Target: a mean nearest-neighbour distance of 2.7917 Å for Al (fcc), within 0.0020 Å. The shear strain between [001] and [110] is varied, and each run is calculated with TM in VASP. Only the settings 0, +1.12, +2.25 and +3.38 % are accessible to the calculations.

The run at +1.12 % comes first and gives 2.8024 Å. The value is too high. With a single run the direction is unclear, so a second run is made at 0 %. It gives 2.8135 Å. A linear estimate from the last two runs gives about +2.2 %. The closest setting available is +2.25 %, which yields 2.7912 Å. The result meets the target of 2.7917 Å within tolerance, so the search stops here, after three runs.

All runs so far, in chronological order:

| strain (%) | mean nearest-neighbour distance (Å) |
|---|---|
| 1.12 | 2.8024 |
| 0 | 2.8135 |
| 2.25 | 2.7912 |